Our aim was to find a candidate among 10 crystals of four elements with a Debye temperature within 6.00 K of 418.14 K. The calculations were done one crystal at a time in MACE with MACE-MPA-0. Here is the mean atomic mass of each candidate, which is known before the search starts.

| candidate | mean atomic mass (u) |
|---|---|
| Y2HfGeO7 (Cm) | 49.18 |
| Li4FeCuO4 (P2/m) | 21.11 |
| CaLa2TiO6 (P2_1/c) | 46.18 |
| NbPtIrW (Pmm2) | 166.01 |
| Al2GaInS6 (P-3m1) | 43.09 |
| LaMg2NbO6 (C2/m) | 37.64 |
| Tl3AsSeS2 (Cm) | 118.74 |
| ZrNbSiC (R3m) | 56.06 |
| CaHf2PbO6 (P4/mmm) | 70.03 |
| TiNbMo2N4 (Cm) | 48.59 |

To pick candidates, we used a trend from earlier results for crystals of four elements. There, a higher mean atomic mass mostly comes with a lower Debye temperature.

First we calculated Al2GaInS6: 367.79 K. The result is too low. Li4FeCuO4, with a mean atomic mass of 21.11 u, is a candidate with a lower mean atomic mass, and it gives 535.00 K. Drawing a straight line through the two latest results, we expect the target near a mean atomic mass of 36.47 u. The closest remaining candidate is LaMg2NbO6 at 37.64 u, which gives 421.82 K. This crystal fits the target of 418.14 K, and the search ends after three runs.